The question is which share of Ni replaced by Co brings the formation energy of Ni3PtGe4 (Pm) to −0.348 eV/atom within 0.004 eV/atom. I calculate this with PBEsol in CP2K. The available settings are 0, 33.3, 66.7 and 100 %, and I have no runs between them.

I start at 33.3 %, which gives −0.339 eV/atom. The result lies above the target, but the direction is not yet clear from one run, so I try 66.7 %. That gives −0.290 eV/atom. The last step went the wrong way, so I try 0 % on the other side. It gives −0.359 eV/atom. The closest result I obtained is −0.339 eV/atom, for 33.3 %. It is not within the tolerance of the target. The neighbouring settings 0 % and 33.3 % bracket −0.348 eV/atom, and a straight line between their results crosses it at about 18 %.